We look for a crystal with a band gap of 2.6 eV, within 0.1 eV. There are 11 crystals of space group P3m1 to choose from. Each candidate is calculated on its own, with HSE06 in VASP 6.6.1. We did not relax the structures with the same method. The relaxation was done before, with PBEsol. For every candidate, the mean atomic mass is known in advance. Here it is.

| candidate | mean atomic mass (u) |
|---|---|
| MgZnPI | 62 |
| LiSbSe2 | 72 |
| SiC7 | 14 |
| CuSbSe2 | 86 |
| TiGe3O8 | 33 |
| InBSbAs | 81 |
| Al2In2AsP3 | 56 |
| Al4Ga2Sb5N | 73 |
| Al3SbAs2 | 59 |
| Si5Ge4Sn3 | 66 |
| Cd2AsCl | 84 |

For crystals of space group P3m1, earlier results show that a higher mean atomic mass mostly goes with a smaller band gap. We use this to pick the next candidate.

The first candidate is InBSbAs. The calculation gives 0.0 eV. This falls short. We try TiGe3O8, with a lower mean atomic mass of 33 u. It gives 5.1 eV. We draw a straight line through the last two results. It points to a mean atomic mass of about 57 u. The closest remaining crystal is Al2In2AsP3 (56 u). Its result is 2.2 eV. After three runs, no crystal was found. The results point to a mean atomic mass from 33 u to 56 u. None of the remaining candidates falls in this window. Al2In2AsP3 came closest, at 2.2 eV.